This search uses PET-OMat-S+D3(BJ) in UPET 0.3.1 to find out at which strain along [100] under uniaxial stress the mean nearest-neighbour distance of NbAlO4 (C2/m) comes to 1.8688 Å, within 0.0004 Å. The available settings are limited to -0.5, 0, +0.5 and +1 %.

At 0 %, the first result is 1.8722 Å. So far the result is too high, and stretching a crystal usually moves its atoms apart. That points to −0.5 %, and the run there gives 1.8686 Å. That falls within tolerance, which finishes the search in two runs. For exactly 1.8688 Å, interpolating between the runs gives a setting of about −0.472 %.